The task is to find the pressure that brings the mean nearest-neighbour distance of SrCd3F8 (Pm-3m) to 2.356 Å, within 0.003 Å. Each run uses PW91 in SIESTA. Only the settings 0, 2, 4, 6 and 8 GPa are available for this search.

Starting at 0 GPa, the calculation gives 2.399 Å. So far the result is too high, and pressure usually brings the atoms closer together. The next run therefore uses 2 GPa and yields 2.383 Å. A straight line through the last two runs reaches the target at about 5.4 GPa. The nearest available setting is 6 GPa, and it gives 2.354 Å. The value falls within the tolerance of the target, which ends the search.